## Finding the share of Se replaced by Te that gives CsYCdSe3 (Cmcm) a wanted lattice parameter b

The question here is which share of Se replaced by Te gives CsYCdSe3 (Cmcm) a lattice parameter b of 16.86 Å, within 0.05 Å. We calculate the lattice parameter b with PBE, using SIESTA 5.4.2. Only the settings 0, 16.7, 66.7, 83.3 and 100 % are open to us for calculations.

We begin with a run at 16.7 %, which gives 16.59 Å.

The result falls short of the target. To find the direction, we need a second run, and at 66.7 % it gives 16.85 Å.

The result falls within the tolerance, so no further run is needed.